# How the biaxial strain in the (0001) plane sets the density of Hf5CN4 (R-3m)

For Hf5CN4 (R-3m), we look for the biaxial strain in the (0001) plane that brings the density to 14.159 g/cm³, allowing a tolerance of 0.020 g/cm³. Each run is a PBEsol calculation in SIESTA. We are restricted here to a fixed set of settings, namely -2.4, -1.6, -0.8 and 0 %.

A first run at -0.8 % gives a value of 13.890 g/cm³. We know that stretching a crystal usually lowers its density. With the current value too low, this points to -1.6 % as the next setting, and the run there gives 14.024 g/cm³.

Fitting a straight line to the last two points, we expect the target at roughly -2.41 %. The closest available choice, -2.4 %, yields 14.165 g/cm³. This value is close enough to the target, so the search is finished.